Which of 11 crystals of space group R-3m has a minimum optical phonon frequency of 36.9 cm⁻¹, within 3.0 cm⁻¹? The minimum optical phonon frequency is calculated with PBE in GPAW, one candidate at a time.

For each candidate, the mean nearest-neighbour distance is already available from previous calculations.

| candidate | mean nearest-neighbour distance (Å) |
|---|---|
| RbLuSe2 | 3.00 |
| Sr2NF | 2.64 |
| Cs2ClF | 3.22 |
| SrSi2 | 2.73 |
| Mg4SiGe | 2.76 |
| KSbS2 | 2.90 |
| CsRbI2 | 3.80 |
| KYS2 | 2.88 |
| ScInN2 | 2.28 |
| TlSbTe2 | 3.19 |
| ScTaC2 | 2.25 |

Previous results for crystals of space group R-3m relate the two properties. Those with a larger mean nearest-neighbour distance mostly have a lower minimum optical phonon frequency, and this directs the choice.

1. For the first candidate, Sr2NF, the calculated minimum optical phonon frequency is 103.6 cm⁻¹.
2. To bring the value down, a candidate with a larger mean nearest-neighbour distance is taken: TlSbTe2, at 3.19 Å. The result is 37.8 cm⁻¹.

This crystal is the one sought, and the search ends.